Goal: among 10 crystals that contain indium, find one with a band gap of 0.61 eV (tolerance 0.07 eV). Each candidate is calculated separately in VASP 6.6.1 at the PBE level. Listed here: volume per atom for every candidate, taken from earlier calculations.

| candidate | structure | volume per atom (Å³) |
|---|---|---|
| Sc2AlInN4 | P2/m | 11.2 |
| Mg2MnIn | Heusler | 20.1 |
| Al3In3As2P4 | Cm | 24.4 |
| Y3ScAl6In2N12 | P31m | 13.7 |
| InAuS | Cmme | 31.4 |
| GaIn10Sn | C2 | 27.0 |
| InTl2SbS4 | I-42m | 30.2 |
| Sc4InN5 | I4/m | 11.8 |
| Ga3In3WO12 | R3 | 11.8 |
| AlIn5AsP5 | P1 | 25.9 |

For crystals that contain indium, earlier results link a larger volume per atom with a smaller band gap in most cases. Candidates are picked with this in mind.

Starting with Al3In3As2P4, the band gap comes out at 1.18 eV. To bring the value down, InAuS is chosen (volume per atom 31.4 Å³, larger). Result: 0.00 eV. Drawing a straight line through the two latest points gives a volume per atom of roughly 27.8 Å³. GaIn10Sn, with 27.0 Å³, is nearest and yields 0.00 eV. The result lies below the target. The next candidate therefore has a smaller volume per atom: AlIn5AsP5, at 25.9 Å³, which gives 0.70 eV. Search ends without a match. From the results so far and the rule guiding the search, the wanted crystal should have a volume per atom between 25.9 Å³ and 27.0 Å³, but none of the untried candidates falls in that range. Closest result: AlIn5AsP5, with 0.70 eV. Total: four runs.